We search among 11 crystals of space group Pmm2 for one with a Sommerfeld coefficient of 17.8 mJ/(K²·mol of atoms). A difference of 0.7 mJ/(K²·mol of atoms) is allowed. Each candidate is calculated in turn with PBEsol+DMFT in w2dynamics. The atomic positions and cells had been relaxed with r2SCAN before these runs. DMFT describes the paramagnet at 600 K.

Earlier calculations give the quasiparticle mass enhancement of each candidate. The table below lists them.

| candidate | mass enhancement |
|---|---|
| Ti2VWSi4 | 1.19 |
| WMoN2 | 1.07 |
| Co6NiPt | 2.38 |
| TiTaCN | 1.11 |
| Co6NiRh | 2.16 |
| Ti2WMoSi4 | 1.11 |
| Co6NiPd | 2.42 |
| Cu3SbS4 | 1.00 |
| TaMoC2 | 1.06 |
| Ti2TaWSi4 | 1.08 |
| Ti2NbWSi4 | 1.10 |

For crystals of space group Pmm2, earlier results link quasiparticle mass enhancement and Sommerfeld coefficient. Where the quasiparticle mass enhancement is larger, the Sommerfeld coefficient is mostly larger too. This helps us pick candidates.

First we calculate Ti2TaWSi4. Its Sommerfeld coefficient is 1.2 mJ/(K²·mol of atoms). The value is below the target. Next comes Co6NiPd, whose quasiparticle mass enhancement is larger at 2.42. The result is 18.2 mJ/(K²·mol of atoms). It is within the tolerance, so the search ends with this crystal.